## Screening of crystals of four elements for a target band gap

Among 17 crystals of four elements, a crystal with a band gap of 0.85 eV (tolerance 0.20 eV) was sought. Each candidate was calculated in turn with HSE06@PBE in GPAW 26.7.0. All calculations used structures previously relaxed at the PBEsol level.

Known values of the mean atomic mass for the candidates are tabulated below.

```
candidate             mean atomic mass (u)
Ca4SbAsO (I4mm)                       53.3
Al5In2AsP6 (Cm)                       44.7
Al2GaInN4 (P4/mmm)                    36.8
ZnCd3Se2S2 (Cmm2)                     78.1
Zn2AlInO5 (P6_3/mmc)                  39.2
Y2I2NCl (P-4m2)                       80.2
SrLaAlO4 (I4mm)                       45.4
LiAlSn2O6 (R3)                        36.7
Sr2BiSbO6 (C2/m)                      60.2
Na2CdSnTe4 (I-42m)                    98.4
Sr2ZrHfO6 (P4mm)                      54.1
BaHfAl2O6 (P2_1/m)                    46.6
Li2HClO (Pnma)                        13.3
HfAg2MoO6 (R-3)                       58.6
Zn2Cd4TeS5 (C2)                       72.4
LiAg3C2O6 (P1)                        37.5
AlGa3In2As6 (P31m)                    76.3
```

The candidates were ordered using a trend found in earlier results for crystals of four elements: those with a higher mean atomic mass mostly had a smaller band gap. The initial candidate, Y2I2NCl, yielded a band gap of 1.59 eV. With the result too high, the search moved to a higher mean atomic mass: Na2CdSnTe4 (98.4 u), which gave 0.85 eV. The result met the target of 0.85 eV within the tolerance, so this was the crystal being sought.